# Looking through crystals of space group Pmmm for a given maximum atomic spin moment

Among 11 crystals of space group Pmmm, I searched for one with a maximum atomic spin moment of 3.826 μB, within 0.080 μB. The calculations used AM05 in SIESTA 5.4.2, one candidate per run. Before these calculations, the structures were relaxed with PBEsol.

The density of states near the Fermi level of every candidate is already known from earlier calculations. I have listed them below.

| candidate | DOS within 0.2 eV of the Fermi level (states/eV per atom) |
|---|---|
| Mn2PdPt | 0.47 |
| MnPd2Pt2Ru3 | 1.20 |
| MnCo3Pd2Pt2 | 1.54 |
| Fe3Pd4Pt | 0.81 |
| MnFe3Pd2Pt2 | 1.14 |
| MnInNiRh | 0.41 |
| MnGaNiRh | 0.41 |
| Co2PdPt | 1.21 |
| Fe2PdPt | 0.65 |
| CoNiPt2 | 1.18 |
| Fe3Ni4Pt | 0.87 |

Among crystals of space group Pmmm, a higher density of states near the Fermi level mostly goes with a smaller maximum atomic spin moment. That is what earlier results show. It guided my choice here.

MnPd2Pt2Ru3 came first. Its maximum atomic spin moment is 1.933 μB. Too low, so I picked MnInNiRh, whose density of states near the Fermi level is lower at 0.41 states/eV per atom. Its result is 3.785 μB. That matches the target of 3.826 μB. The search ends with this crystal, after two runs.